# Tuning the change in volume per atom of TaVO5 (Cmmm) by pressure

At which pressure does the change in volume per atom of TaVO5 (Cmmm) come to -2.76 %, within 0.20 %? Calculations with CHGNet 0.3.0 in the chgnet package answer this. Runs are available only at the following settings: 1.5, 3, 4.5 and 6 GPa.

A first run at 4.5 GPa yields -4.07 %. Since the result lies below the target and one run says nothing about the trend, a second run is made at 3 GPa. It yields -2.71 %. That falls within the tolerance, which completes the search in two runs. An interpolation between the runs puts the point of exactly -2.76 % at about 3.06 GPa.